A chosen band gap sought among crystals that contain selenium

Target: a band gap of 1.9 eV within 0.1 eV, among 10 crystals that contain selenium. Each candidate is calculated in turn with HSE06 in the unnamed code. Structures were relaxed beforehand with r2SCAN. Candidates and their known mean atomic mass:

| candidate | mean atomic mass (u) |
|---|---|
| Mg5TeSe3S (Imm2) | 51.81 |
| Ca5MgSe6 (Cm) | 58.21 |
| AlAuSe2 (I-42d) | 95.47 |
| Hg2TeSe (I-42d) | 151.94 |
| LaScSe3 (Pnma) | 84.16 |
| Hg4Te2SeS (P4/mmm) | 146.07 |
| AlPSe2S2 (C2) | 46.67 |
| Zn2Cd2Te3Se (P3m1) | 102.17 |
| HgSn3Se4 (R-3m) | 109.08 |
| Zn4TeSe2S (Amm2) | 72.39 |

Previous results for crystals that contain selenium mostly pair a higher mean atomic mass with a smaller band gap, and candidates are chosen accordingly.

For Ca5MgSe6, the first candidate, band gap is 3.9 eV.

The value is above the target, so the next candidate has a higher mean atomic mass. This is Zn2Cd2Te3Se (102.17 u), which gives 1.1 eV.

Linear estimate: mean atomic mass of about 89.61 u. Closest remaining candidate LaScSe3 (84.16 u) gives 2.3 eV.

A straight line through the last two results gives a mean atomic mass of about 90.16 u. The nearest candidate left, AlAuSe2 with 95.47 u, gives 1.2 eV.

Search ended without a match after four runs. The results so far and the search rule place the wanted mean atomic mass between 84.16 u and 95.47 u, but no untried candidate falls in that range. Closest result: LaScSe3, with 2.3 eV.